## GaS (single layer): mean nearest-neighbour distance against biaxial strain in its plane

Target: a mean nearest-neighbour distance of 2.3539 Å for GaS (single layer), within 0.0030 Å. The biaxial strain in its plane is varied in PET-MAD-S 1.6 runs with UPET. We can run at 0, +1.5, +3 and +4.5 % only.

First run at 0 %: 2.3353 Å. Stretching a crystal usually moves its atoms apart. With the current value too low, the next setting is +3 %, which yields 2.3719 Å.

A straight line through the two latest runs hits the target at about +1.5 %. At +1.5 %, the nearest available setting, the result is 2.3535 Å. That meets the target: at +1.5 %, the result is 2.3535 Å, after three runs.